The question is at which strain along [001] under uniaxial stress the uniaxial stress of TaAgW3 (Cm) reaches 3.4 GPa, within 0.7 GPa. Calculations with PBEsol in VASP 6.6.1 answer it. Runs are available only at -2, -1, +1 and +2 %.

The first setting is -2 %. It gives -7.9 GPa.

The last result was too low. The next setting was chosen on the side indicated by a known effect. That effect is that more stretching needs more tensile stress. With +1 %, the value is 3.4 GPa.

This value lies close enough to the target of 3.4 GPa. The search is complete.